The aim is to find the strain along [100] under uniaxial stress at which the volume per atom of Bi2TeS2 (R-3m) reaches 28.88 Å³, within 0.01 Å³. This is determined with r2SCAN+D3(BJ) calculations in the unnamed code. Runs are available at -1.5, -0.75, 0, +0.75 and +1.5 % and at no intermediate or further settings.

The run at 0 % is the first and gives 28.82 Å³. The result so far is too low. Since stretching a crystal usually gives it more volume, the next run used +1.5 %, which gave 28.94 Å³.

Drawing a straight line through the last two points puts the target near +0.75 %. The run at +0.75 %, the nearest available setting, gives 28.88 Å³. This is sufficiently close to the target of 28.88 Å³, so the search ends after three runs.